Aim: find the thickness of a film with (100) faces at which the density of states near the Fermi level of TaWSi4 (C2/m) reaches 0.843 states/eV per atom, within 0.020 states/eV per atom. Calculations with PBE in GPAW 26.7.0 answer this. Runs are possible only at 4, 8, 12 and 16 Å.

The first run, at 8 Å, gives 0.596 states/eV per atom. The result lies below the target. A second run at 12 Å is needed to find the direction. It gives 0.490 states/eV per atom. The direction was wrong. The next run is at 4 Å. Result: 0.837 states/eV per atom. This lies within the tolerance. The search is complete after three runs.